We want to know at which biaxial strain in the (100) plane the volume per atom of ScAlO3 (Cm) comes to 11.21 Å³, allowing 0.01 Å³ either way. PET-OMat-S+D3(BJ) calculations in UPET will tell us. You can only run the calculation at the following settings: -1.5, -0.75, 0, +0.75 and +1.5 %.

The calculation at -0.75 % comes out at 11.13 Å³.

At this point the result is too low, and stretching a crystal usually gives it more volume. The search therefore continues with 0 %, which yields 11.21 Å³.

This lies within the tolerance of the target, so no further runs are needed.